**Crystals of space group C222 that contain arsenic screened for a given formation energy**

Among 9 crystals of space group C222 that contain arsenic, we looked for a crystal with a formation energy of −0.289 eV/atom, within 0.006 eV/atom. Each candidate was calculated separately with PBE in VASP 6.6.1. The volume per atom of each candidate was already known from earlier calculations and is listed below.

```
candidate     volume per atom (Å³)
Ga3AsP2                      21.76
Ga2In4As4PN                  24.50
In3AsP2                      27.45
Al6Sb4AsP                    27.34
Sr2Ni3CuAs4                  18.49
AlGa2As3                     23.68
Al4Ga2SbAs4P                 24.15
Rb2Mn3GeAs4                  24.80
Al3SbAs2                     25.65
```

We used a trend seen in earlier results for crystals of space group C222 that contain arsenic: a larger volume per atom mostly went with a higher formation energy.

We started with Sr2Ni3CuAs4, which gave −0.625 eV/atom.

The result was below the target, and we moved to a larger volume per atom with Rb2Mn3GeAs4 (24.80 Å³), which gave −0.290 eV/atom.

That result matched −0.289 eV/atom within the tolerance, so the search stopped after two runs.